The question here is at which pressure the effective electron mass of La4Y2O9 (C2/m) reaches 1.17 mₑ, within 0.01 mₑ. Calculations with r2SCAN in VASP answer it. The crystal structures themselves had been relaxed beforehand with a different method, PBEsol. Since the calculations can only be done at 0, 5, 10 and 15 GPa, the question really comes down to which of these settings gets closest.

A first run at 0 GPa gives 1.22 mₑ. Starting at an extreme setting has a useful consequence here: the value was too high, so every remaining candidate lies on the same side. The next run used 5 GPa and returned 1.17 mₑ. This is close enough to the target of 1.17 mₑ, and the search ends after two runs.